Goal: a formation energy of -2.962 eV/atom, with a tolerance of 0.100 eV/atom. Candidates: 13 crystals that contain niobium. Method: r2SCAN in VASP 6.6.1, one crystal per run. Earlier calculations give the mean nearest-neighbour distance of each candidate:

```
candidate	mean nearest-neighbour distance (Å)
NbMoSiC (P3m1)	2.305
TaNbW2As8 (Cm)	2.579
HfNbSi2O8 (P2)	1.818
NbMoN2 (P3m1)	2.179
Nb3WMo2C3 (P3m1)	2.151
YNbV5Sn6 (Cmm2)	2.809
NbO2 (rutile)	2.027
Ti3NbMo4 (P4/mmm)	2.748
ZrTa3Nb2N3 (Cm)	2.155
NbRu2Mo (P4mm)	2.588
ZrHfTi2Nb2N6 (C2)	2.165
NaSrHfNbO6 (F-43m)	2.160
Nb2BC (R-3m)	2.265
```

In earlier results on crystals that contain niobium, mean nearest-neighbour distances and formation energies mostly rise together: a larger mean nearest-neighbour distance, a higher formation energy. That guides the choice.

1. Starting with NbRu2Mo gives 0.058 eV/atom.
2. Too high. A crystal with a smaller mean nearest-neighbour distance comes next: HfNbSi2O8, at 1.818 Å. It gives -2.925 eV/atom.

This is the crystal that was looked for.